Which pressure gives CoNi2Ru2Si10 (R3m) a volume per atom of 13.02 Å³, allowing 0.04 Å³? The answer comes from calculations with PBEsol, run in VASP. Runs can only be done at 0, 4, 8 and 12 GPa. Nothing in between is available.

Starting at 0 GPa, the calculation returns 13.58 Å³.

We know that pressure lowers the volume per atom. With the value so far too high, the next setting to try is 8 GPa. It gives 13.02 Å³. That is close enough to the target of 13.02 Å³, so the search stops here after two runs.